Among 10 crystals that contain gallium, one with an estimated Vickers hardness of 5.2 GPa (tolerance 0.1 GPa) is sought. Each candidate is calculated in turn with GFN1-xTB in tblite 0.8.0.

Earlier calculations give the bulk modulus of each candidate:

```
candidate      structure  bulk modulus (GPa)
AlGa5As4P2          Pmm2                  52
Al3Ga2As4P          Imm2                  64
Ga2InP3           P6_3mc                  72
Ga3BAs4            P-43m                  69
Al6GaAs6P             Cm                  66
Ga4SbAs2P           Amm2                  59
Al2Ga3As2P3          R3m                  65
Ga4InAs4P            I-4                  62
AlGa2InAsP3           Pm                  69
Al3Ga2InAs4P2         P1                  54
```

For crystals that contain gallium, earlier results link a higher bulk modulus mostly to a higher estimated Vickers hardness. The next candidate is picked accordingly.

First: Al6GaAs6P, giving 4.5 GPa. The result is too low. Ga2InP3, with the higher bulk modulus of 72 GPa, follows and gives 5.3 GPa. This matches 5.2 GPa within the tolerance, so this crystal is the one looked for.